This section locates, by PBEsol calculations in Quantum ESPRESSO, the share of Ba replaced by Sr for which the entropy at 298 K of Ba (bcc) equals 60.57 J/(K·mol of atoms) within 0.40 J/(K·mol of atoms). Calculations are available only at 0, 25, 50, 75 and 100 %.

A first run at 0 % returns 62.51 J/(K·mol of atoms). At the extreme setting the first result was too high, which leaves settings on one side only. The next run, at 50 %, gave 58.83 J/(K·mol of atoms). The linear estimate from the last two runs places the target near 26 %. We run at 25 %, the closest available setting, and obtain 60.79 J/(K·mol of atoms). With this, the search for 60.57 J/(K·mol of atoms) is complete after three runs.